# Crystals of space group P-4m2 screened for a wanted band gap

This section identifies which of 11 crystals of space group P-4m2 has a band gap of 2.09 eV, within 0.08 eV. We calculated candidates one by one with PBE in CP2K. The structures used here had been relaxed with PBEsol. The mean atomic mass of each candidate is known and given in the table.

```
candidate	mean atomic mass (u)
Ga3InB2P6	44.29
HfSn3S8	65.92
NbBiO4	60.98
NiCuAg4Sn2	98.89
Cs2Pb2Br3Cl3	102.63
HfSn3Se8	97.20
InAu2Sn2Sb	144.66
Zr3TiO8	37.46
ZrTi3O8	30.23
NiPd2IrGe2	101.50
HfSn3O8	55.22
```

Among crystals of space group P-4m2, a higher mean atomic mass mostly goes with a smaller band gap, according to earlier results. This trend guided the search.

The first calculation, for HfSn3Se8, gives 0.00 eV. The result falls short of the target. ZrTi3O8, with its lower mean atomic mass of 30.23 u, gives 2.10 eV. Its value matches 2.09 eV within the tolerance, so this crystal is the one we looked for.